I wanted to find out which of 16 crystals of three elements had a refractive index of 2.050, within 0.040. The candidates were calculated one at a time with PBEsol in VASP.

The following table gives the band gap of the candidates, which had been calculated earlier.

| candidate | structure | band gap (eV) |
|---|---|---|
| LiNbO2 | P6_3/mmc | 1.66 |
| MgTiO3 | P4mm | 2.83 |
| CuScO2 | P6_3/mmc | 2.35 |
| ScCuS2 | P3m1 | 0.76 |
| NbAg3S4 | P-43m | 1.67 |
| Al4GaP5 | Imm2 | 1.45 |
| CaAl2Te4 | P-42m | 1.14 |
| LaSeF | P6_3/mmc | 1.56 |
| CaMg2As2 | P-3m1 | 1.14 |
| BaMgC4 | Cmmm | 1.58 |
| HfGeO4 | C2/m | 3.45 |
| YScO3 | P3m1 | 3.62 |
| Al4GaP5 | R3m | 1.39 |
| Sr3PCl3 | Pm-3m | 1.47 |
| In2MoO6 | P-31m | 2.00 |
| CsLaS2 | R-3m | 2.34 |

Earlier results showed a trend for crystals of three elements: those with a larger band gap mostly had a lower refractive index. This guided which candidate was tried.

First, CaAl2Te4 was calculated, giving a refractive index of 2.500.

The value was too high. The next candidate therefore had a larger band gap: In2MoO6, with 2.00 eV, which gave 2.653.

Contrary to the rule of thumb, the result for In2MoO6 was further from the target. So the band gap was not all that counted, and I carried on with the search. Because the result was too high, the search turned to a larger band gap. MgTiO3, with a band gap of 2.83 eV, gave 2.057.

This crystal was therefore the one sought, found after three runs.